Using MACE-MPA-0 in MACE 0.3.16, we calculate the change in volume per atom of 10 indium-doped crystals one by one until one reaches 2.273 %, within 0.100 %.

The table below lists the distance to the site's neighbours of each candidate, taken from earlier calculations.

<table>
<tr><th>candidate</th><th>crystal structure</th><th>defect</th><th>mean distance to neighbours (Å)</th></tr>
<tr><td>MgZnSi2O6</td><td>R3</td><td>In-doped, cell of 40 atoms</td><td>2.130</td></tr>
<tr><td>CdSnAs2</td><td>R-3m</td><td>In-doped, cell of 28 atoms</td><td>2.870</td></tr>
<tr><td>Si2GeN4</td><td>P1</td><td>In-doped, cell of 28 atoms</td><td>2.061</td></tr>
<tr><td>ZnSnSb2</td><td>I-42d</td><td>In-doped, cell of 32 atoms</td><td>2.844</td></tr>
<tr><td>TiMoN2</td><td>P3m1</td><td>In-doped, cell of 32 atoms</td><td>2.326</td></tr>
<tr><td>CrWMo2N4</td><td>P-3m1</td><td>In-doped, cell of 32 atoms</td><td>2.240</td></tr>
<tr><td>Si7Ge5</td><td>Cm</td><td>In-doped, cell of 24 atoms</td><td>2.543</td></tr>
<tr><td>MgZn2S3</td><td>R3m</td><td>In-doped, cell of 48 atoms</td><td>2.502</td></tr>
<tr><td>HfTi2WO8</td><td>Cmm2</td><td>In-doped, cell of 24 atoms</td><td>2.160</td></tr>
<tr><td>ZnSnO3</td><td>C2/m</td><td>In-doped, cell of 30 atoms</td><td>2.199</td></tr>
</table>

Earlier data on indium-doped crystals show a tendency that helps here. Those with a larger distance to the site's neighbours mostly have a smaller change in volume per atom, and the next candidate is chosen accordingly.

The first calculation, for In-doped Si2GeN4, gives a change in volume per atom of 2.821 %.

That is too high, so the next candidate has a larger distance to the site's neighbours: In-doped HfTi2WO8, with 2.160 Å. It gives 2.589 %.

Joining the last two results by a straight line, the target falls at a distance to the site's neighbours of roughly 2.295 Å. Among those left, In-doped TiMoN2 with 2.326 Å is nearest, and its result is 2.045 %.

A linear estimate through the last two results gives a distance to the site's neighbours of about 2.256 Å. Next is In-doped CrWMo2N4, with 2.240 Å, the closest among the remaining candidates. The result is 2.582 %.

No crystal was found. Taken together, the computed values and the search rule indicate that the wanted distance to the site's neighbours lies between 2.240 Å and 2.326 Å. None of the candidates not yet computed falls there. Of the crystals computed, In-doped TiMoN2 came closest, with 2.045 %.